### Strain along [001] under uniaxial stress and the volume per atom of AlCoAg (I4mm)

We seek the strain along [001] under uniaxial stress at which AlCoAg (I4mm) has a volume per atom of 13.321 Å³, within 0.005 Å³. The answer comes from PET-OMAD-S calculations in UPET. The calculations can be done at -1.6, -0.8, 0, +0.8 and +1.6 % only.

At +1.6 %, the first run yields 13.404 Å³. The value so far is too high. It is known that stretching a crystal usually gives it more volume. The next run therefore used 0 % and gave 13.354 Å³.

Drawing a straight line through the last two results gives about −1.06 %. The run at −0.8 %, the nearest setting, yields 13.323 Å³. The result lies within the tolerance. No further runs are needed.

All runs described above are listed here in order.

| strain (%) | volume per atom (Å³) |
|---|---|
| 1.6 | 13.404 |
| 0 | 13.354 |
| −0.8 | 13.323 |